Which of 11 crystals of space group R-3m has a longitudinal speed of sound of 3.1 km/s, within 0.2 km/s? We calculate the longitudinal speed of sound for one candidate at a time with PBEsol in VASP.

The mean atomic mass needs no new calculation. The values for all candidates are these:

```
candidate	mean atomic mass (u)
MgAl3Si8	27.5
Mg2GaIn3O8	42.2
Ba2CuClO2	67.6
KScTe2	84.8
CaCN2	20.0
AuSn	157.8
YPt3B	137.0
CsScSe2	84.0
Mg2Ga3InO8	35.8
LaCuO2	58.6
NaLaS2	56.5
```

Within crystals of space group R-3m, earlier results show the mean atomic masses and longitudinal speeds of sound mostly moving in opposite directions, with a higher mean atomic mass usually meaning a lower longitudinal speed of sound. This is what guides our choice.

We start with Mg2GaIn3O8, which gives 6.4 km/s.

Too high, so we move to a higher mean atomic mass and try YPt3B (137.0 u). Its result is 4.2 km/s.

To bring the result down, we choose AuSn, whose mean atomic mass is higher at 157.8 u. The calculation gives 2.8 km/s.

The results so far and the rule that guided the search indicate that the crystal we are after should have a mean atomic mass between 137.0 u and 157.8 u. None of the untried candidates falls in that range, so the search ends here without a match. The closest result was that of AuSn, at 2.8 km/s.